This entry searches 11 crystals of space group P-4m2 for one with a refractive index of 2.34, allowing 0.02. I calculate candidates in turn with LDA, using VASP. The following table shows the minimum direct gap of the candidates, as obtained in earlier calculations.

| candidate | minimum direct gap (eV) |
|---|---|
| CdZnS2 | 1.361 |
| ZrHfO4 | 4.288 |
| SiC3 | 1.697 |
| TaAlO4 | 2.997 |
| YTaO4 | 2.760 |
| ScTaO4 | 2.887 |
| AlBN2 | 2.965 |
| Zn2SeS | 1.585 |
| LuTaO4 | 2.807 |
| Hf4TiSi2SnO16 | 3.759 |
| LaTaO4 | 2.330 |

Among crystals of space group P-4m2, the minimum direct gap and the refractive index have mostly moved in opposite directions in earlier results: where the minimum direct gap is larger, the refractive index is usually lower. The search uses this as a guide.

The first candidate is SiC3, and its refractive index comes out as 2.66. Above target. The next choice is Hf4TiSi2SnO16, with a larger minimum direct gap of 3.759 eV, giving 2.10. A linear estimate from the last two results gives a minimum direct gap of about 2.875 eV. The closest remaining candidate is ScTaO4 (2.887 eV). Its result is 2.49. The last two results, on a straight line, call for a minimum direct gap near 3.222 eV. TaAlO4 comes closest with 2.997 eV and gives 2.33. That matches the target of 2.34, and the search stops after four runs.